**Finding the biaxial strain in the (0001) plane that gives Y2O3 (P-3m1) the wanted volume per atom**

The task was to determine the biaxial strain in the (0001) plane that brings the volume per atom of Y2O3 (P-3m1) to 13.687 Å³ within 0.010 Å³. I used PET-MAD-S 1.6 in UPET for this. Please keep in mind that the runs are restricted to 0, +0.8, +1.6 and +2.4 %.

The first run, at 0 %, gave 13.587 Å³.

It is known that stretching a crystal usually gives it more volume. As the value was too low, the next run used +1.6 %, and the result was 13.765 Å³.

Drawing a straight line through the last two results, one arrives at about +0.90 %. The closest setting available is +0.8 %, and it gave 13.682 Å³.

As this is within the tolerance, no further runs were needed. The search took three runs in total.